Screening crystals of space group Cmmm for a given shear modulus

The question is which of 14 crystals of space group Cmmm has a shear modulus within 4.0 GPa of 64.4 GPa. SevenNet-l3i5 calculations in SevenNet are done for one candidate at a time.

Earlier calculations provide the volume per atom for all candidates, as listed below.

```
candidate   volume per atom (Å³)
NbRu3O8                    11.19
Ba3Ru2SnO9                 13.89
Na7InO4                    17.46
In4TeSeO4                  16.68
NaLiTa2O6                  11.96
TaAlO4                     10.58
Mn3Zn4Pt                   13.93
FeWMoB2                    10.53
RuGeO4                     10.38
NbSiO4                     10.03
ZrTeO4                     14.03
ZrHfN                      15.97
Lu3TaO7                    13.01
ScAlGaN3                   10.08
```

Earlier results for crystals of space group Cmmm show that those with a larger volume per atom mostly have a lower shear modulus. This was used to guide the choice.

The first calculation is for In4TeSeO4 and gives 13.5 GPa. Since the value is too low, the next candidate should have a smaller volume per atom. Lu3TaO7 (13.01 Å³) is chosen and gives 90.7 GPa. A straight line through the last two results puts the target at a volume per atom of about 14.26 Å³. Of the crystals left, ZrTeO4 comes nearest, at 14.03 Å³, and gives 63.5 GPa. This is the crystal being searched for, and the search ends after three runs.